## Finding a crystal of the desired minimum direct gap among crystals that contain sulfur

Calculations with vdW-DF-cx in SIESTA were made one candidate at a time to find which of 11 crystals that contain sulfur had a minimum direct gap of 0.857 eV, with a tolerance of 0.010 eV. All structures used here had first been relaxed with rev-vdW-DF2.

Already known for all candidates was the mean atomic mass, as shown in the following table.

| candidate | structure | mean atomic mass (u) |
|---|---|---|
| Sn2SeS | P2_1/m | 87 |
| PtSnSe2S2 | Cm | 89 |
| Sn2SeS3 | P3m1 | 69 |
| Mn2P2Se3S3 | R3 | 50 |
| Mo4Te7S | Cm | 109 |
| GeS | Pnma | 52 |
| Sc2Ge2S5 | P-3m1 | 44 |
| SnPbSeS | Pm | 109 |
| Zr2SeS3 | P3m1 | 60 |
| GeSnS2 | Pma2 | 64 |
| MoS2 | P6_3/mmc | 53 |

In choosing among the candidates, use was made of earlier results for crystals that contain sulfur: those with a higher mean atomic mass had mostly shown a smaller minimum direct gap.

Starting with Sc2Ge2S5, the calculation gave 0.935 eV. The value lay above the target. The next candidate therefore had a higher mean atomic mass: GeS, with 52 u, which gave 1.104 eV. For GeS, the value moved away from the target rather than toward it. This showed that the mean atomic mass did not decide everything, and the search was continued. As the value was above the target, Sn2SeS3 was calculated next, having a higher mean atomic mass, 69 u. It gave 1.050 eV. Since the result was too high, the search moved to Sn2SeS, a crystal with a higher mean atomic mass of 87 u. Its value was 0.850 eV. The crystal examined last was accordingly the one being looked for.